Locating the biaxial strain in the (001) plane at which LaInO3 (Pnma) attains a target volume per atom

The aim is to find the biaxial strain in the (001) plane at which the volume per atom of LaInO3 (Pnma) reaches 13.92 Å³, within 0.02 Å³. This is determined by a series of PBEsol calculations in VASP. Calculations are available only at the following settings: -1.2, 0, +1.2 and +2.4 %.

A first calculation is made at -1.2 % and returns 13.77 Å³. The result up to this point is too low. Given that stretching a crystal usually gives it more volume, the setting +1.2 % is examined next. It gives 14.09 Å³.

A straight line through the last two results reaches the target at about -0.1 %. The nearest available setting, 0 %, gives 13.93 Å³. The run at 0 % gives 13.93 Å³, which lies within the tolerance. The search thus ends after three runs.

The runs described above are listed below in the order in which they were carried out.

```
strain (%)  volume per atom (Å³)
-1.2                       13.77
1.2                        14.09
0                          13.93
```